Which of 10 zinc-doped crystals that contain oxygen had a change in volume per atom of -1.0 %, within 0.1 %? To find out, we calculated the change in volume per atom of one candidate at a time, using PBE in VASP 6.6.1. Earlier calculations had given us the distance to the site's neighbours for each candidate. The table below lists them.

| candidate | crystal structure | defect | mean distance to neighbours (Å) |
|---|---|---|---|
| Li2HfWO6 | R3 | Zn-doped, cell of 40 atoms | 1.99 |
| ScBO3 | R-3c | Zn-doped, cell of 40 atoms | 1.83 |
| AlGaO3 | R3c | Zn-doped, cell of 40 atoms | 2.10 |
| InCoO3 | P6_3/mmc | Zn-doped, cell of 30 atoms | 2.07 |
| LaYAlGaO6 | R3 | Zn-doped, cell of 40 atoms | 2.05 |
| Ga2CdO4 | spinel | Zn-doped, cell of 28 atoms | 2.12 |
| LaScAlBiO6 | R3 | Zn-doped, cell of 40 atoms | 2.10 |
| CsAlO2 | Fd-3m | Zn-doped, cell of 32 atoms | 1.95 |
| NaLiNb2O6 | R3 | Zn-doped, cell of 40 atoms | 2.23 |
| NaFeO2 | C2/m | Zn-doped, cell of 32 atoms | 2.21 |

Among zinc-doped crystals that contain oxygen, a larger distance to the site's neighbours had mostly gone together with a smaller change in volume per atom in earlier results. This pattern helped us decide which candidate to try.

We started with Zn-doped LaScAlBiO6. Its change in volume per atom was 1.3 %. This was too high, so next we chose a crystal with a larger distance to the site's neighbours: Zn-doped NaLiNb2O6, whose distance to the site's neighbours is 2.23 Å. It gave -2.1 %. The last two results defined a straight line, which met the target at a distance to the site's neighbours of about 2.19 Å. We chose Zn-doped NaFeO2 (2.21 Å) as the closest match and obtained -1.2 %. The last value was too low, so we looked for a smaller distance to the site's neighbours. With 2.12 Å, Zn-doped Ga2CdO4 fit, and it gave 0.6 %. After four runs, the search ended without finding the crystal. The results, together with the rule we followed, put its distance to the site's neighbours between 2.12 Å and 2.21 Å. None of the remaining candidates lay in that window. The nearest value we obtained was -1.2 %, for Zn-doped NaFeO2.